For 12 crystals that contain cerium, the aim is to find one with a Fermi velocity of 0.9 ×10⁵ m/s (tolerance 0.1 ×10⁵ m/s). The Fermi velocity was obtained one candidate at a time, using PBEsol in VASP 6.6.1.

Earlier calculations provide volume per atom for all candidates, as summarised below.

| candidate | structure | volume per atom (Å³) |
|---|---|---|
| CeBC | I4mm | 15.185 |
| LaCeMg2 | Heusler | 28.504 |
| Ce3Sn | Cu3Au type | 25.663 |
| CeSm | P4/mmm | 27.136 |
| Ce2BiSb | R-3m | 31.550 |
| Ce3Tl | Cu3Au type | 26.123 |
| CePt | CsCl type | 21.540 |
| CeTe | rock salt | 30.264 |
| CeN | rock salt | 15.517 |
| Ce3Ga | Cu3Au type | 23.190 |
| CeSb | rock salt | 30.607 |
| CeHf | R-3m | 23.421 |

Since earlier results for crystals that contain cerium show that a lower Fermi velocity is mostly found together with a larger volume per atom, the candidates were chosen accordingly. Starting with CeBC, a value of 2.1 ×10⁵ m/s is found. The value is too high. A candidate with a larger volume per atom, Ce3Sn at 25.663 Å³, was calculated next and yields 1.4 ×10⁵ m/s. To bring the result down, CeTe was tried, having a larger volume per atom of 30.264 Å³. It gives 1.0 ×10⁵ m/s. For CeTe, 1.0 ×10⁵ m/s is obtained, close enough to 0.9 ×10⁵ m/s, so the search ends after three runs.